Question: at which biaxial strain in the (100) plane does the mean nearest-neighbour distance of Pb8TeSe7 (C2/m) reach 3.0620 Å, within 0.0020 Å? Calculations with PBEsol in GPAW 26.7.0 are used to find out. The available settings are -2, -1, 0, +1 and +2 %, and no others can be run.

Starting at 0 %, the calculation gives 3.0490 Å.

Current value too low. As stretching a crystal usually moves its atoms apart, +2 % is the setting to try now. It gives 3.0658 Å.

The target lies between the results at 0 % and +2 %, so +1 % is next. It gives 3.0577 Å.

Search ends without a match. +1 % and +2 % are adjacent settings, and 3.0620 Å falls between their results. Neither is within the tolerance. The nearer one is +2 %, with 3.0658 Å. Linear interpolation puts the target at about +1.5 %.